Finding the strain along [11-20] under uniaxial stress that gives TiIn3O6 (R3) its target volume per atom

The question for TiIn3O6 (R3) is at which strain along [11-20] under uniaxial stress its volume per atom reaches 12.342 Å³, within 0.005 Å³. We are answering it with PBEsol calculations in the unnamed code. For now, the set of settings we can run is limited to 0, +1.2, +2.4 and +3.6 %.

We started at +1.2 % and got 12.304 Å³. Our current value is too low, and stretching a crystal usually gives it more volume. That tells us which side to search, so the next setting was +2.4 %, giving 12.340 Å³. With that inside the tolerance, we can stop. The search used two runs altogether.